**Finding the strain along [010] under uniaxial stress that gives AlIn5As6 (Cm) a target transverse strain**

At which strain along [010] under uniaxial stress does AlIn5As6 (Cm) attain a transverse strain of -0.6 %, within 0.1 %? PBE+D3(BJ) calculations in CP2K address this. Within this study, simulations are restricted to -2, -1, +1 and +2 %.

Starting from -1 %, the result is 0.3 %.
At this stage the result is too high. It is known that a crystal that is stretched in one direction usually shrinks across it. The search therefore moves to +1 %, which yields -0.3 %.
From a straight line through the two latest results, the target lies near +2.0 %. We use +2 %, the closest setting, and obtain -0.6 %.
This lies within the tolerance of the target, so the search ends after three runs.